The search covers 10 crystals that contain phosphorus. For each candidate, UPET calculates the transverse speed of sound with PET-MAD-S 1.6. The target is 2.262 km/s, with a tolerance of 0.080 km/s. Earlier calculations give the mean nearest-neighbour distance for every candidate. They are listed below.

| candidate | structure | mean nearest-neighbour distance (Å) |
|---|---|---|
| TiPN3 | Amm2 | 1.701 |
| Ga5AsPN3 | Cm | 2.049 |
| Mo2P3F3 | Cmmm | 2.144 |
| Rb2Mg2SbP | P4mm | 3.036 |
| Al4As3P | Pmm2 | 2.421 |
| AlGaInAsP2 | Pmm2 | 2.414 |
| Zn6AsP3 | R-3m | 2.452 |
| Ga2PN | Pmc2_1 | 2.074 |
| Al3P2N | P3m1 | 2.130 |
| LuCuPF | R3m | 2.269 |

For crystals that contain phosphorus, earlier results show a trend. Where the mean nearest-neighbour distance is larger, the transverse speed of sound is mostly lower. The choice of candidates follows this trend. Al3P2N is calculated first. It gives 4.609 km/s. The value is too high. Rb2Mg2SbP is calculated next, because its mean nearest-neighbour distance of 3.036 Å is larger. The result is 2.302 km/s. This crystal is the one that was looked for. The search ends here.